### Tuning the volume per atom of LiI (rock salt) by pressure

Calculations with PBEsol in VASP 6.6.1 are used to find at which pressure the volume per atom of LiI (rock salt) equals 21.63 Å³, within 0.20 Å³. Calculations are available only at 0, 1.5, 3 and 6 GPa.

The calculation at 0 GPa, the first in the series, gives 25.70 Å³. So far the value is too high. It is known that pressure lowers the volume per atom, and this points to 3 GPa as the next setting. The calculation there gives 23.16 Å³. A straight line through the last two runs reaches the target at about 4.8 GPa. The nearest available setting is 6 GPa, which gives 21.53 Å³. That is close enough to the target of 21.63 Å³, and the search stops here.